Selecting from films that contain phosphorus by surface energy

Aim: among 11 films that contain phosphorus, find one with a surface energy of 0.648 J/m², within 0.050 J/m². Candidates are calculated one by one with PET-OMat-S in UPET.

Mean nearest-neighbour distance of each candidate, from earlier calculations:

```
candidate         crystal structure    film  mean nearest-neighbour distance (Å)
Al2GaP3(11-20)                 P3m1   3.9 Å                               2.3071
Al5SbAs2P2(010)                Imm2   6.0 Å                               2.4369
YPbPS(110)                   P4/mmm  11.6 Å                               2.8083
BP(10-10)                  wurtzite  11.0 Å                               1.9276
GaInAsP(010)                     Cm   4.1 Å                               2.4121
In5Sb2AsP2(010)                  Cm   4.4 Å                               2.6050
AlGa2P3(11-20)                 P3m1   5.7 Å                               2.3559
Ga2InAs2P(11-20)               P3m1   4.1 Å                               2.4196
MnP4(010)                       P-1  10.8 Å                               2.2000
HfMoP2(010)                    Imm2   3.4 Å                               2.4523
GaP(10-10)                 wurtzite  13.4 Å                               2.3517
```

For films that contain phosphorus, mean nearest-neighbour distance and surface energy have mostly moved in opposite directions in earlier results: a larger mean nearest-neighbour distance, a lower surface energy. Candidates are picked accordingly.

The first candidate, MnP4(010), gives 0.879 J/m². A larger mean nearest-neighbour distance should lower the result. Candidate Al2GaP3(11-20) (2.3071 Å) gives 0.668 J/m². That matches the target within tolerance. The search ends with this crystal.